This section reports on a search for the pressure at which AlPd (CsCl type) attains a maximum zone-centre phonon frequency without LO shift of 275.00 cm⁻¹, with a tolerance of 5.00 cm⁻¹. All runs use rSCAN in GPAW 26.7.0. Calculations can be carried out only at the following settings: 0, 5, 10 and 20 GPa.

The initial run was made at 20 GPa and produced 289.67 cm⁻¹. The first run used the setting at one end of the range, and its value came out too high. That leaves only the settings on one side, so 10 GPa is tried next. It gives 262.30 cm⁻¹. The available settings do not permit a result within the tolerance. The results for 10 GPa and 20 GPa, which are adjacent, bracket the target of 275.00 cm⁻¹ without either falling inside the tolerance. The setting 10 GPa comes nearest, with 262.30 cm⁻¹, and linear interpolation gives an estimate of about 14.6 GPa for the target.